At which biaxial strain in the (001) plane does the phonon-limited hole mobility at 300 K of GaAlN2 (P-4m2) reach 57 cm²/(V s), within 3 cm²/(V s)? Calculations with PBEsol in Quantum ESPRESSO answer this. The mobility also draws on other calculations: HSE06 bands from VASP, and GGA electron–phonon couplings from Quantum ESPRESSO. Only the settings 0, +0.8, +1.6 and +2.4 % are available for runs.

The first run, at 0 %, gives 63 cm²/(V s). Result of the first run, at the edge of the range: too high. The search therefore moves to the only side left and runs +1.6 %, obtaining 36 cm²/(V s).

With the target between the results at 0 % and +1.6 %, the run at +0.8 % gives 49 cm²/(V s). The search ends without a match: the results for 0 % and +0.8 %, adjacent settings, lie on either side of 57 cm²/(V s), yet both miss the tolerance. 0 % comes closest, giving 63 cm²/(V s). Interpolating linearly between them gives about +0.34 %.